## Searching among crystals that contain yttrium for a target transverse speed of sound

Which of 10 crystals that contain yttrium has a transverse speed of sound of 2.876 km/s, within 0.040 km/s? The transverse speed of sound is calculated for one candidate at a time with MACE-MPA-0 in MACE 0.3.16.

Each candidate's mean atomic mass is available beforehand and is shown below.

<table>
<tr><th>candidate</th><th>structure</th><th>mean atomic mass (u)</th></tr>
<tr><td>YScIn2O6</td><td>R3</td><td>45.95</td></tr>
<tr><td>Y2GaInN4</td><td>P2/m</td><td>52.30</td></tr>
<tr><td>YNbGe2O8</td><td>I-4</td><td>37.92</td></tr>
<tr><td>YScIn2N4</td><td>R-3m</td><td>52.44</td></tr>
<tr><td>Li2YScS4</td><td>C2/m</td><td>34.50</td></tr>
<tr><td>YRe2GeC</td><td>Cmcm</td><td>109.19</td></tr>
<tr><td>LuYO3</td><td>R3c</td><td>62.37</td></tr>
<tr><td>Y2Sc5N7</td><td>C2/m</td><td>35.76</td></tr>
<tr><td>GdYSi4</td><td>I-4m2</td><td>59.75</td></tr>
<tr><td>Y2ScAg3O6</td><td>C2/m</td><td>53.53</td></tr>
</table>

The choice of the next candidate follows a tendency seen in earlier results for crystals that contain yttrium, where a higher mean atomic mass mostly goes with a lower transverse speed of sound.

For YNbGe2O8, the first candidate, the transverse speed of sound comes out as 3.499 km/s. The result lies above the target. Moving to a higher mean atomic mass, we calculate Y2GaInN4 (mean atomic mass 52.30 u) and find 2.885 km/s. This crystal matches the target of 2.876 km/s within the tolerance and is the one that was looked for.